Calculations with PET-OMat-S+D3(BJ), run in UPET, are used to find the strain along [11-20] under uniaxial stress at which InAgO2 (R-3m) has a density of 7.162 g/cm³ to within 0.006 g/cm³. Calculations are restricted to -3, -2, -1 and 0 %, with no values in between.

A first run at 0 % yields 7.053 g/cm³. Because stretching a crystal usually lowers its density, a value that is too low points towards −2 %. That setting yields 7.126 g/cm³. A straight line through the last two runs reaches the target at about −3.0 %. The nearest available setting is −3 %, which gives 7.164 g/cm³. That meets the target of 7.162 g/cm³ within the tolerance, and the search stops after three runs.